Picking out a crystal of wanted bulk modulus from crystals of two elements

Which of 11 crystals of two elements has a bulk modulus of 209.7 GPa, within 9.0 GPa? We calculate the bulk modulus one candidate at a time with PET-OMAD-S+D3(BJ) in UPET 0.3.1.

Known values of the mean nearest-neighbour distance, taken from earlier calculations, are given for all candidates in the table.

| candidate | structure | mean nearest-neighbour distance (Å) |
|---|---|---|
| AlSb | zinc blende | 2.636 |
| CdSe | wurtzite | 2.606 |
| InAs | wurtzite | 2.608 |
| AlN | zinc blende | 1.885 |
| SnC7 | P-43m | 1.697 |
| AsP | R3m | 2.410 |
| InN | zinc blende | 2.147 |
| CdTe | wurtzite | 2.776 |
| ScN | rock salt | 2.213 |
| BN | zinc blende | 1.555 |
| GaAs | zinc blende | 2.427 |

Among crystals of two elements, a larger mean nearest-neighbour distance has mostly gone with a lower bulk modulus in earlier results, and the search uses this as a guide.

The first candidate is CdTe, with a bulk modulus of 44.6 GPa. Too low. Moving to a smaller mean nearest-neighbour distance, we try InN (2.147 Å) and get 137.6 GPa. The linear estimate from the last two results is a mean nearest-neighbour distance of about 1.659 Å. SnC7, with 1.697 Å, is nearest among those left and gives 285.0 GPa. A straight line through the last two results puts the target at a mean nearest-neighbour distance of about 1.927 Å. Of the candidates left, AlN comes nearest with 1.885 Å, and it gives 201.3 GPa. With this result, the crystal that was looked for is found after four runs.